# Tuning the mean nearest-neighbour distance of ZrWBC (R3m) by shear strain between [0001] and [1-100]

Sought: the shear strain between [0001] and [1-100] that gives ZrWBC (R3m) a mean nearest-neighbour distance of 2.2360 Å ± 0.0010 Å. Method: rev-vdW-DF2. Program: CP2K 2026.2. Calculations are available only at 0, +0.75, +1.5 and +2.25 %.

The first run, at 0 %, gives 2.2447 Å.
Run 1 was placed at a boundary setting and returned a value above the target. All remaining candidates lie on one side of it. The next run, at +1.5 %, returned 2.2286 Å.
The straight line through the previous two results meets the target at roughly +0.81 %, so the next run is at +0.75 %, the closest setting available. It gives 2.2366 Å.
This is within the tolerance of the target, and the search ends.

The table below gives every run in chronological order.

```
strain (%)  mean nearest-neighbour distance (Å)
0                                        2.2447
1.5                                      2.2286
0.75                                     2.2366
```